Among 13 point defects in crystals that contain oxygen, I looked for one with a change in volume per atom of 2.860 % (within 0.100 %), calculating candidates one by one with PBEsol in the unnamed plane-wave code. Listed here is the distance to the site's neighbours of each candidate, as obtained in earlier calculations.

| candidate | crystal structure | defect | mean distance to neighbours (Å) |
|---|---|---|---|
| Zn5CdO6 | P3m1 | Fe-doped, cell of 48 atoms | 1.922 |
| Ta3NbN4O4 | Cm | 25% C | 2.001 |
| GeO2 | rutile | Cu-doped, cell of 24 atoms | 1.919 |
| In2O3 | Ia-3 | N-doped, cell of 40 atoms | 2.213 |
| BaAl2O4 | P6_322 | 8.33% Pb | 2.131 |
| Hf3N2O3 | Cmcm | Nb-doped, cell of 32 atoms | 2.094 |
| CaCu2O3 | Pmmn | Ag-doped, cell of 48 atoms | 2.197 |
| MgZn2O3 | I-4m2 | Al-doped, −2.4% biaxial strain in the (001) plane, cell of 30 atoms | 1.791 |
| IrO2 | rutile | Ti-doped, cell of 24 atoms | 1.955 |
| MgZn7O8 | P3m1 | P-doped, cell of 48 atoms | 2.258 |
| ZrO2 | P2_1/c | Gd-doped, cell of 24 atoms | 2.282 |
| ReO3 | P6_322 | 8.33% Nb, +1.5% biaxial strain in the (0001) plane | 1.970 |
| Cs2CuAuO2 | C2/m | Zn-doped, cell of 36 atoms | 1.820 |

Earlier results for point defects in crystals that contain oxygen show that those with a larger distance to the site's neighbours mostly also have a larger change in volume per atom, and this is used to guide the choice of candidates.

Starting with ReO3 with 8.33% Nb, the result is 0.671 %. Too low, so Gd-doped ZrO2 was next, as its distance to the site's neighbours of 2.282 Å is larger. The result was 2.852 %. The search ends with Gd-doped ZrO2, whose result of 2.852 % meets the target.